Searching crystals of three elements for the desired volume per atom

Which of 12 crystals of three elements has a volume per atom of 16.525 Å³, within 0.500 Å³? The candidates were calculated one at a time with r2SCAN in the unnamed code to answer this.

The mean atomic mass, already known for each candidate, is listed in the following table.

| candidate | mean atomic mass (u) |
|---|---|
| NbWMo2 (Cmm2) | 117.2 |
| Ca4P2O (I4/mmm) | 34.0 |
| In4CuPd (P4/mmm) | 104.9 |
| RbIO3 (R3m) | 52.1 |
| TiPd3Si8 (Pm-3m) | 49.3 |
| Ag2BrCl (P4/mmm) | 82.8 |
| MoSiC2 (Ima2) | 37.0 |
| AuBS2 (I-42d) | 68.0 |
| SnPb3S4 (C2/m) | 108.6 |
| BaCaH4 (Pmn2_1) | 30.2 |
| TiNb3N4 (Pmm2) | 47.8 |
| CaOs4Sb12 (Im-3) | 133.1 |

Among crystals of three elements, a higher mean atomic mass has mostly gone along with a larger volume per atom in earlier results, which served as a guide in this search. The first candidate is Ag2BrCl, whose volume per atom comes out as 22.806 Å³. The value is too high, which points to a crystal with a lower mean atomic mass, and MoSiC2, whose mean atomic mass is 37.0 u, yields 11.647 Å³. From a straight line through the last two results, the target should lie at a mean atomic mass of about 57.0 u. Among the remaining crystals, RbIO3, at 52.1 u, is closest and gives 18.732 Å³. A straight line through the last two results puts the target at a mean atomic mass of about 47.4 u. Of the candidates left, TiNb3N4 comes nearest, at 47.8 u, and it gives 10.373 Å³. Being too low, the result leads to TiPd3Si8, a candidate with a higher mean atomic mass of 49.3 u. Its calculation gives 16.446 Å³. That matches 16.525 Å³ within the tolerance, so this crystal is the one being looked for.